**Tuning the volume per atom of MoSe2 (P6_3/mmc) by biaxial strain in the (11-20) plane**

We seek the biaxial strain in the (11-20) plane for which the volume per atom of MoSe2 (P6_3/mmc) equals 21.5 Å³ within 0.1 Å³. The calculations are done with rev-vdW-DF2 using Quantum ESPRESSO 7.5. Only the settings 0, +0.8, +1.6 and +2.4 % were available for the runs.

We begin at 0 %. The result is 20.6 Å³. The result so far is too low. It is known that stretching a crystal usually gives it more volume. The next run therefore uses +1.6 %. It gives 21.1 Å³. By a linear estimate, the target lies at roughly +2.88 %. The run is made at +2.4 %, the nearest available setting. It returns 21.4 Å³. This value meets the target of 21.5 Å³ within the tolerance. The search is complete.